### Matching a target band gap within crystals with the cubic perovskite structure that contain bromine

This brief looks among 9 crystals with the cubic perovskite structure that contain bromine for one with a band gap of 3.60 eV, with a tolerance of 0.10 eV. Runs use r2SCAN in VASP 6.6.1, one candidate at a time. Earlier calculations give the volume per atom of each candidate:

```json
[
  {"candidate": "NaSnBr3", "volume per atom (Å³)": 38.98},
  {"candidate": "RbZnBr3", "volume per atom (Å³)": 28.92},
  {"candidate": "KSrBr3", "volume per atom (Å³)": 41.88},
  {"candidate": "NaMgBr3", "volume per atom (Å³)": 29.25},
  {"candidate": "RbSrBr3", "volume per atom (Å³)": 42.05},
  {"candidate": "NaSrBr3", "volume per atom (Å³)": 41.66},
  {"candidate": "NaCaBr3", "volume per atom (Å³)": 35.91},
  {"candidate": "SrTlBr3", "volume per atom (Å³)": 41.15},
  {"candidate": "ZnTlBr3", "volume per atom (Å³)": 28.13}
]
```

Among crystals with the cubic perovskite structure that contain bromine, a larger volume per atom has mostly gone with a larger band gap in earlier results. This guides which candidate I try next. My first run is for NaSrBr3. The band gap is 3.71 eV. Too high. I pick SrTlBr3, with a smaller volume per atom of 41.15 Å³, and get 3.61 eV. SrTlBr3 meets the target with 3.61 eV, after two runs.